**Finding a crystal with a target maximum gap near the Fermi level among point defects in crystals that contain aluminium**

Out of 12 point defects in crystals that contain aluminium, which has a maximum gap near the Fermi level of 0.929 eV, within 0.100 eV? I computed candidates one after another with r2SCAN in VASP.

The distance to the site's neighbours of every candidate is already known from previous calculations:

| candidate | crystal structure | defect | mean distance to neighbours (Å) |
|---|---|---|---|
| Sc5AlN6 | C2/m | Ti-doped, cell of 24 atoms | 2.148 |
| AlP | wurtzite | Pb-doped, cell of 36 atoms | 2.660 |
| ScAlN2 | Cm | Ti-doped, cell of 24 atoms | 2.018 |
| AlAgAs2P2 | C2 | Se-doped, cell of 24 atoms | 2.686 |
| Sc3AlN4 | R-3m | Cd-doped, cell of 32 atoms | 2.285 |
| Al2GaN3 | C222 | C-doped, cell of 24 atoms | 1.966 |
| Al5GaN6 | Cm | 16.7% O | 1.998 |
| KAlSiO4 | P6_3 | 12.5% N | 1.762 |
| LaYAl2O6 | R32 | Zr-doped, cell of 40 atoms | 2.208 |
| AlGa5N6 | R3 | P-doped, cell of 48 atoms | 2.207 |
| Al2GaIn2Sb5 | Imm2 | Sn-doped, cell of 30 atoms | 2.870 |
| Al2Se3 | R3 | As-doped, cell of 40 atoms | 2.477 |

Among point defects in crystals that contain aluminium, those with a larger distance to the site's neighbours have mostly had a smaller maximum gap near the Fermi level in earlier results. That guides which candidate to try.

First up: P-doped AlGa5N6, giving 2.393 eV. Above the target. A larger distance to the site's neighbours is tried with As-doped Al2Se3 (2.477 Å), which gives 1.740 eV. By a linear estimate the target needs a distance to the site's neighbours of about 2.812 Å. I ran Sn-doped Al2GaIn2Sb5 (2.870 Å), the nearest remaining, and got 0.473 eV. Linear estimate: the target sits at a distance to the site's neighbours near 2.729 Å. Of the remaining candidates, Se-doped AlAgAs2P2 (2.686 Å) is closest, giving 0.479 eV. As the value fell short of the target, Pb-doped AlP, whose distance to the site's neighbours is smaller at 2.660 Å, was calculated next and gave 0.998 eV. That is the one, so no further candidates need to be checked.